**Tuning the density of states near the Fermi level of NiPd (WC type) by biaxial strain in the (10-10) plane**

The task is to determine the biaxial strain in the (10-10) plane that brings the density of states near the Fermi level of NiPd (WC type) to 2.001 states/eV per atom, allowing a deviation of 0.008 states/eV per atom. Each run is a PBE calculation in GPAW. Consider only -1.5, -0.75, 0, +0.75 and +1.5 %, since runs at any other setting are not possible here.

At 0 %, the calculation yields 2.019 states/eV per atom.

The value is above the target, and a single point gives no direction. We therefore try -0.75 %, which gives 1.981 states/eV per atom.

Result. Between -0.75 % and 0 % there is no further setting, and the target 2.001 states/eV per atom lies between their results. Neither is within the tolerance. The best available choice is 0 %, which gives 2.019 states/eV per atom. Interpolating linearly, the target corresponds to about -0.36 %.